Which pressure gives KFe2S6 (Fd-3m) the lattice parameter a we want

Goal: find the pressure at which the lattice parameter a of KFe2S6 (Fd-3m) is 11.27 Å, give or take 0.03 Å. The calculations are done with PBE in VASP 6.6.1. Only a fixed set of settings is available for runs, namely 0, 2, 4 and 8 GPa.

Starting at 8 GPa, we get 10.89 Å. Given that pressure usually shortens the lattice parameters, and with the last value too low, the search moves on to 2 GPa. That run gives 11.26 Å. That lands within the tolerance, so we are done after two runs.